For KLaZr2Se6 (P4/mmm), which pressure brings the mean nearest-neighbour distance to 2.80 Å, within 0.01 Å? We calculate it with PET-OMat-S, using UPET 0.3.1. Any run has to use one of 0, 1.5, 3, 4.5 and 6 GPa. Settings in between are not available.

At 0 GPa the result is 2.82 Å. The value so far is too high. Since pressure usually brings the atoms closer together, the next setting to try is 3 GPa, and it gives 2.78 Å.

The linear estimate from the last two runs is about 1.5 GPa. The nearest setting we can use is 1.5 GPa: 2.80 Å. That lands within the tolerance around the target 2.80 Å, and we stop.